Finding the strain along [11-20] under uniaxial stress that gives MgSn2Pb3Se6 (P3m1) a chosen density

We want to find the strain along [11-20] under uniaxial stress at which MgSn2Pb3Se6 (P3m1) has a density of 6.736 g/cm³, within 0.004 g/cm³. To find it, we use calculations with SevenNet-l3i5, carried out in SevenNet 0.13.0. Calculations are available only at the following settings: -2, -1, 0, +1 and +2 %.

The first run, at 0 %, gives 6.757 g/cm³.

The value so far is too high. Since stretching a crystal usually lowers its density, the next setting should lie on the side this indicates, so we try +1 %. It gives 6.736 g/cm³. This lies close enough to the target, and we stop here.